**Searching over biaxial strain in the (11-20) plane for a target density in Sn (P6_3/mmc)**

Using PET-MAD-S 1.6 in UPET, I searched for the biaxial strain in the (11-20) plane that brings the density of Sn (P6_3/mmc) to 5.60 g/cm³, within 0.01 g/cm³. The available settings are -0.8, 0, +0.8 and +1.6 %. No runs are possible between or beyond these values.

The search began at +1.6 %, with a result of 5.43 g/cm³. The value so far is too low. Since stretching a crystal usually lowers its density, I moved to 0 %, which gave 5.54 g/cm³. Following a straight line through the last two runs leads to about -0.87 %. The nearest available setting, -0.8 %, gave 5.59 g/cm³. Since this lies within the tolerance, no further runs were needed. The search took three runs in total.

The runs described above appear in the table below, earliest first.

| strain (%) | density (g/cm³) |
|---|---|
| 1.6 | 5.43 |
| 0 | 5.54 |
| -0.8 | 5.59 |